# Sifting through crystals that contain aluminium in pursuit of a given formation energy

Here the search runs over 12 crystals that contain aluminium: the aim is a formation energy of -0.3940 eV/atom, within 0.0500 eV/atom, and each candidate is calculated on its own with PBEsol in VASP 6.6.1. For each candidate, the mean nearest-neighbour distance has already been calculated. Those values are as follows.

```
candidate          mean nearest-neighbour distance (Å)
Al2Ga2Sb3P (P3m1)                                2.540
Al4Pt (Ccce)                                     2.537
Al2Cu4Pt (R3m)                                   2.536
Al4As3P (R3m)                                    2.423
Zr3Al (P6_3/mmc)                                 2.990
AlGa4Sb5 (Imm2)                                  2.648
AlIn3SbP3 (Pmm2)                                 2.492
Al4CuAg (P4/mmm)                                 2.518
ScAl5N6 (P-4m2)                                  1.918
Li2AlTl (Heusler)                                2.828
Al6SbAs4P (Cm)                                   2.440
Al5GaN6 (Pm)                                     1.896
```

Earlier results for crystals that contain aluminium show that those with a larger mean nearest-neighbour distance mostly have a higher formation energy as well, which helps to guide the choice.

We start with Al5GaN6, which gives -1.3502 eV/atom.

The result falls short, pointing to a crystal with a larger mean nearest-neighbour distance. We take Al4CuAg, at 2.518 Å, and obtain 0.0653 eV/atom.

A straight line through the last two points suggests a mean nearest-neighbour distance near 2.316 Å. Of those left, Al4As3P (2.423 Å) comes closest, and yields -0.4631 eV/atom.

A straight line through the last two results puts the target at a mean nearest-neighbour distance of about 2.435 Å. The nearest of the remaining candidates is Al6SbAs4P, at 2.440 Å, and it gives -0.3812 eV/atom.

This is the crystal being sought, so the search ends here.